**A beginner's guide to choosing among crystals that contain gallium by minimum direct gap**

We want to find, among 12 crystals that contain gallium, a crystal with a minimum direct gap of 2.08 eV, allowing 0.10 eV either way. The minimum direct gap is calculated for one candidate after another with PBE+D4 in CP2K 2026.2. The structures used here were relaxed beforehand with PBE, another method.

We already have the mean atomic mass for all the candidates, as listed here.

| candidate | structure | mean atomic mass (u) |
|---|---|---|
| GaCuAsCl | Cc | 61 |
| AlGaO3 | R-3 | 29 |
| Ga5As2P3 | I-4m2 | 59 |
| Al2Ga5InP8 | Cm | 48 |
| AlGa2As3 | P3m1 | 65 |
| InGaZnO4 | R3m | 45 |
| CsRbGa2S4 | C2 | 61 |
| AlGa5N6 | R3 | 38 |
| Ga3InO6 | Cm | 42 |
| AlGa5As6 | R3 | 69 |
| GaBPN | R3m | 31 |
| AlGa3AsP3 | Cm | 50 |

Earlier results tell us something helpful about crystals that contain gallium: those with a higher mean atomic mass mostly have a smaller minimum direct gap. We let this guide the search.

Our first calculation is for AlGa5As6, with a result of 0.36 eV. To bring the value up toward the target, we try InGaZnO4, with a lower mean atomic mass of 45 u. The result is 1.08 eV. Too low. The next candidate should have a lower mean atomic mass, so we take AlGaO3, at 29 u, and get 3.85 eV. A linear estimate from the last two results suggests a mean atomic mass of about 39 u. Among the crystals still left, AlGa5N6 is nearest, at 38 u. Its result is 2.09 eV. This lies within the tolerance, so the search ends with this crystal.